Finding the right biaxial strain in the (0001) plane for the mean nearest-neighbour distance of Mg2ZnO3 (P-3m1)

We looked for the biaxial strain in the (0001) plane that brings the mean nearest-neighbour distance of Mg2ZnO3 (P-3m1) to 2.1172 Å, with a tolerance of 0.0020 Å, using PBEsol in VASP. The runs were limited to 0, +1, +2 and +3 %, so no other settings were available to us.

At 0 %, the result is 2.1062 Å.

So far the value is too low. We know that stretching a crystal usually moves its atoms apart, so the next step was +2 %, which gave 2.1281 Å.

The linear estimate from the last two runs is about +1.0 %. We used +1 %, the nearest available setting, which gives 2.1171 Å.

We stopped here, since this result is within the tolerance. In total the search took three runs.